Searching crystals of space group P4/mmm for a given mean nearest-neighbour distance

We have 15 crystals of space group P4/mmm and want the one whose mean nearest-neighbour distance is 3.1771 Å, give or take 0.0500 Å. Using PET-OMat-S in UPET 0.3.1, we compute the mean nearest-neighbour distance candidate by candidate.

For each candidate we already know the mean atomic mass, shown in the table below.

| candidate | mean atomic mass (u) |
|---|---|
| La2ZnRh | 111.5 |
| Hg2Pt | 198.8 |
| Al3Ni12Hg | 61.6 |
| FeNiN | 42.8 |
| CuPd2Sn | 98.8 |
| VCo4Ni5 | 58.0 |
| Sr6SbPN2 | 70.6 |
| Fe5Ni4Pt | 70.9 |
| Y2AlFeO6 | 35.7 |
| Al3Co2Ru | 50.0 |
| Al4PdIr | 67.8 |
| CdPbSeS | 107.7 |
| LaCoNiGe2 | 80.4 |
| K3BaSe2Cl | 64.0 |
| Cs2AgSbI6 | 125.7 |

For crystals of space group P4/mmm, earlier results suggest a simple rule: a higher mean atomic mass mostly means a larger mean nearest-neighbour distance. We follow it here.

1. Our first calculation, for Sr6SbPN2, gives 2.7791 Å.
2. That is too low, so next we take a crystal with a higher mean atomic mass: La2ZnRh, whose mean atomic mass is 111.5 u. It gives 3.1528 Å.

So this is the crystal we wanted, and the search ends here.